A band gap of 0.82 eV, within 0.06 eV, is the target of this search among 10 crystals that contain indium. For each candidate, the band gap is obtained from a separate PBEsol calculation in SIESTA 5.4.2. The crystal structures used here had been relaxed beforehand with r2SCAN. The following table gives the known mean atomic mass of every candidate.

| candidate | mean atomic mass (u) |
|---|---|
| YGaIn2O6 (P-6m2) | 48 |
| In2O3 (Pbcn) | 56 |
| Ga6In2As5N3 (Pm) | 67 |
| AlIn3B2N6 (Cm) | 40 |
| Sc3InO6 (Pc) | 35 |
| YSc4InN6 (C2/m) | 39 |
| InAgSe2 (I-42d) | 95 |
| In3P2N (Pm) | 70 |
| LuGaIn2O6 (P-6m2) | 57 |
| CsIn2MoF6 (Fm-3m) | 57 |

Candidates are selected using a trend found in earlier results for crystals that contain indium: those with a higher mean atomic mass mostly have a smaller band gap.

The search starts with Ga6In2As5N3, which gives 0.00 eV. This result is below the target, so a crystal with a lower mean atomic mass is taken next: In2O3, whose mean atomic mass is 56 u. It gives 0.83 eV. The search is complete after two runs: In2O3 gives 0.83 eV, which meets the target of 0.82 eV.